Tuning the density of Si2SnC (Pmm2) by pressure

The aim is to find the pressure at which the density of Si2SnC (Pmm2) reaches 4.476 g/cm³, within 0.020 g/cm³. This is determined with PET-OMAD-S calculations in UPET 0.3.1. Runs are available at 0, 3, 6, 9 and 12 GPa and at no intermediate or further settings.

The run at 6 GPa is the first and gives 4.704 g/cm³. It is known that pressure raises the density. With the current value too high, this points to 0 GPa as the next setting. The run gave 4.463 g/cm³. Since this is close enough to 4.476 g/cm³, the search is complete.